### Finding the share of Se replaced by Te at which SnSeS (single layer) reaches a target mean nearest-neighbour distance

Question: what share of Se replaced by Te gives SnSeS (single layer) a mean nearest-neighbour distance of 2.6863 Å, within 0.0080 Å? The runs below use SevenNet-l3i5 as implemented in SevenNet. Runs are available at 0, 33.3, 66.7 and 100 % and at no other settings.

Starting at 66.7 %, I get 2.7031 Å. The value is above the target. To find the direction, I run a second point at 0 %, which gives 2.6514 Å. Drawing a straight line through the last two results puts the target near 45 %. At 33.3 %, the nearest setting, I obtain 2.6646 Å. Outcome: no suitable setting. 33.3 % and 66.7 % are neighbouring settings whose results enclose 2.6863 Å, but each misses the tolerance. Best of the two is 66.7 % (2.7031 Å). By linear interpolation the target would be met at about 52 %.

Table of runs, in order of execution:

```
share replaced (%)  mean nearest-neighbour distance (Å)
66.7                                             2.7031
0                                                2.6514
33.3                                             2.6646
```